### Searching crystals of space group I222 for a chosen volume per atom

The task is to find which of 12 crystals of space group I222 has a volume per atom of 31.257 Å³, within 0.300 Å³. The volume per atom is calculated for one candidate at a time with r2SCAN in VASP.

The table below lists the mean atomic mass of each candidate, which is already known.

| candidate | mean atomic mass (u) |
|---|---|
| BaAg2SnS4 | 75 |
| GaInSe2 | 86 |
| AlGaIn2Se4 | 80 |
| CaAu2SiS4 | 74 |
| Al2GaInSe4 | 69 |
| Zr6HfMoO16 | 45 |
| Na4ZnCdS4 | 40 |
| KNaAlGaTe4 | 84 |
| GaInTe2 | 110 |
| SrAu2SiS4 | 80 |
| GaInS2 | 62 |
| Au2SiPbS4 | 95 |

Among crystals of space group I222, a higher mean atomic mass has mostly gone with a larger volume per atom in earlier results, and the search uses this to choose the next candidate.

We start with BaAg2SnS4, which gives 25.376 Å³.

Too low, so we choose a higher mean atomic mass. The next candidate is Au2SiPbS4 (95 u), which gives 24.145 Å³.

Against the rule of thumb, Au2SiPbS4 takes us further from the target. Clearly other factors matter besides the mean atomic mass, so the search continues. Since the value is too low, we pick GaInTe2, whose mean atomic mass is higher at 110 u. The calculation gives 30.994 Å³.

That settles it after three runs: this crystal is the one we were looking for.